This memo tracks a search over 13 sheets that contain selenium. Target minimum direct gap: 1.74 eV, within 0.06 eV. Runs use r2SCAN+D3(BJ) in the unnamed code, one crystal at a time. The table lists the mean nearest-neighbour distance for each candidate, from earlier calculations.

| candidate | form | mean nearest-neighbour distance (Å) |
|---|---|---|
| W2MoSeS5 | 2 layers | 2.414 |
| Sn4Se5S3 | single layer | 2.633 |
| Ga4In2SeS5 | single layer | 2.390 |
| Ga4Se3S | 4 layers | 2.406 |
| In2SeS | 4 layers | 2.583 |
| Sn3Se4S2 | single layer | 2.634 |
| GaIn5Se6 | single layer | 2.593 |
| Mo3TeSeS4 | 2 layers | 2.445 |
| Sb4Te3Se2S | 3 layers | 2.880 |
| GaInTeSe | 2 layers | 2.633 |
| Sb4Se3S3 | 3 layers | 2.667 |
| HfSe2 | 2 layers | 2.670 |
| InSbSe3 | 2 layers | 2.758 |

In earlier results for sheets that contain selenium, mean nearest-neighbour distance and minimum direct gap mostly move in opposite directions. A larger mean nearest-neighbour distance points to a smaller minimum direct gap. The next candidate is picked on that basis.

Sn4Se5S3 is calculated first and gives 1.22 eV. The result is below target. We move to a smaller mean nearest-neighbour distance and pick In2SeS (2.583 Å). Result: 1.30 eV. The value falls short. A crystal with a smaller mean nearest-neighbour distance should help. W2MoSeS5, at 2.414 Å, gives 1.65 eV. Below target. Next candidate: Ga4In2SeS5, whose mean nearest-neighbour distance is smaller at 2.390 Å. Result: 2.49 eV. Above target. Next candidate: Ga4Se3S, whose mean nearest-neighbour distance is larger at 2.406 Å. Result: 1.75 eV. This crystal fits the target 1.74 eV. The search ends here, after five runs.